Finding the pressure that gives Ga2SeS (R3m) a chosen band gap

We want the pressure at which Ga2SeS (R3m) has a band gap of 1.688 eV, with a tolerance of 0.020 eV. Each run is an HSE06@PBE calculation in GPAW. The crystal structures were relaxed beforehand with a different method, PBE+D3(BJ). The available settings are 0, 1.5, 3, 4.5 and 6 GPa. Values between them cannot be run.

Run 1 is at 0 GPa and gives 1.876 eV. The result of the first run, made at the edge of the range of settings, was above the target. This leaves settings on one side only. Of these, 1.5 GPa is run next, with the result 1.686 eV. The result meets the target of 1.688 eV within the tolerance. The search stops here.